This search looks for a crystal with a formation energy of -0.578 eV/atom, within 0.090 eV/atom, among 10 crystals of space group C2/m. The formation energy is calculated with MACE-MPA-0+D3(BJ) in MACE, one candidate at a time. Earlier calculations give the volume per atom for every candidate. They are listed below.

```
candidate  volume per atom (Å³)
BiI                      39.698
AlGaCu2O4                10.617
TaPb2BiO6                15.178
BiSbTe3                  32.823
YAl2Cu3O6                11.590
La2LuAlO6                12.552
LaTaPb2O6                15.488
HgSiO3                   13.047
BiSbTe2Se                31.116
LaAlAg2O4                14.785
```

For crystals of space group C2/m, earlier results show a trend. Where the volume per atom is larger, the formation energy is mostly higher. The choice of candidates follows this trend.

Candidate one is La2LuAlO6. It yields -3.657 eV/atom.

The value falls short of the target. A crystal with a larger volume per atom is chosen next: BiI, at 39.698 Å³. It gives -0.542 eV/atom.

The sought crystal has been found. No further candidates are checked.